Aim: find which of 8 crystals of space group P2/m has a longitudinal speed of sound of 6.836 km/s, within 0.100 km/s. The longitudinal speed of sound is calculated with PET-OMAD-S in UPET, one candidate at a time.

The table gives the known mean atomic mass of each candidate.

| candidate | mean atomic mass (u) |
|---|---|
| Ta3Nb | 159 |
| Al6Cu2Rh | 44 |
| Cu3PtSn4 | 108 |
| GePb3 | 174 |
| YSc2N3 | 37 |
| Au3PtSn4 | 158 |
| Cd8Se5S3 | 87 |
| Ag3PtSn4 | 124 |

Guide for the search: in earlier results for crystals of space group P2/m, the longitudinal speed of sound is mostly lower where the mean atomic mass is higher.

Ta3Nb is calculated first. The longitudinal speed of sound is 3.657 km/s.

Too low. So the next candidate has a lower mean atomic mass. This is Cd8Se5S3, at 87 u. Result: 4.148 km/s.

The result is too low. Next is a crystal with a lower mean atomic mass: YSc2N3, with 37 u. It gives 8.694 km/s.

A straight line through the last two results puts the target at a mean atomic mass of about 57 u. Of the candidates left, Al6Cu2Rh comes nearest with 44 u, and it gives 6.277 km/s.

Result: no match found. The target was 6.836 km/s. The search rule and the completed runs place the expected mean atomic mass between 37 u and 44 u. None of the remaining candidates falls in that interval. Closest value: 6.277 km/s, for Al6Cu2Rh.